This entry searches 11 crystals that contain nickel for one with a longitudinal speed of sound of 6.081 km/s, within 0.040 km/s. Candidates are calculated one by one with PET-OMat-S in UPET 0.3.1. Earlier calculations give the mean nearest-neighbour distance of each candidate:

\begin{tabular}{lrr}
\hline
candidate & structure & mean nearest-neighbour distance (Å) \\
\hline
FeCoNi2 & Pmma & 2.482 \\
NaLaNi4Si2 & P-6m2 & 2.482 \\
Al3FeNi4 & Cmmm & 2.479 \\
Nb2NiPt & Pmm2 & 2.755 \\
CoNi2PdPt & Pc & 2.554 \\
V2Ni9W & R3m & 2.501 \\
Co2NiSiGe & P3m1 & 2.351 \\
Co2NiPtSi8 & P2/m & 2.328 \\
TaNiGe & P6\_3mc & 2.488 \\
Co2NiIr & R-3m & 2.516 \\
Co2NiIr & Pmm2 & 2.526 \\
\hline
\end{tabular}

For crystals that contain nickel, earlier results indicate that the longitudinal speed of sound is mostly lower where the mean nearest-neighbour distance is larger. The search uses this to decide which candidate to try. The first candidate is CoNi2PdPt. Its longitudinal speed of sound is 5.024 km/s. Below the target. A smaller mean nearest-neighbour distance is needed, so Co2NiSiGe comes next, with 2.351 Å. Its result is 6.074 km/s. This is the crystal searched for. The search ends.